## Finding the strain along [010] under uniaxial stress that sets the uniaxial stress of CsB2C6 (Amm2)

This search looks for the strain along [010] under uniaxial stress at which CsB2C6 (Amm2) has a uniaxial stress of −5.53 GPa, within 0.60 GPa. Each run uses PET-OMat-S in UPET. Runs are available only at -1.6, -0.8, +0.8 and +1.6 %.

Run one is at +0.8 % and gives 2.81 GPa. The last result was too high. The next setting was chosen on the side indicated by a known effect. That effect is that more stretching needs more tensile stress. With −1.6 %, the value is −5.88 GPa. This value lies close enough to the target of −5.53 GPa. The search is complete.